Cs2HgF4 (I4/mmm): biaxial strain in the (001) plane needed for a chosen minimum direct gap

The question is at which biaxial strain in the (001) plane the minimum direct gap of Cs2HgF4 (I4/mmm) comes to 5.419 eV, within 0.020 eV. It is settled by GLLB-SC calculations run in GPAW. Before these runs, all structures were relaxed using LDA. The settings open to us are limited to -3, -1.5, 0, +1.5 and +3 %.

A first calculation at +1.5 % yields 5.807 eV. The result lies above the target, so a second run at 0 % is needed to find the direction. It gives 5.692 eV. By a straight line through the last two points, the target lies at about -3.6 %. The run at -3 %, the closest setting available, gives 5.409 eV. Target reached within the tolerance after three runs, so no further runs are needed.